Calculations with PBEsol in VASP 6.6.1 were run to find the strain along [111] under uniaxial stress that brought the Fermi velocity of MnNi (CsCl type) to 3.424 ×10⁵ m/s within 0.009 ×10⁵ m/s. Only the settings -4.5, -3, -1.5 and 0 % were available for runs.

Run one was done at 0 % and gave 3.536 ×10⁵ m/s. Since the first run was already at the limit of the range and gave too high a value, the remaining settings all lay in one direction. −1.5 % was selected next. Result: 3.490 ×10⁵ m/s. A straight line through the last two runs reached the target at about −3.7 %. The nearest available setting was −3 %, which gave 3.427 ×10⁵ m/s. This was within the tolerance, and the search ended after three runs.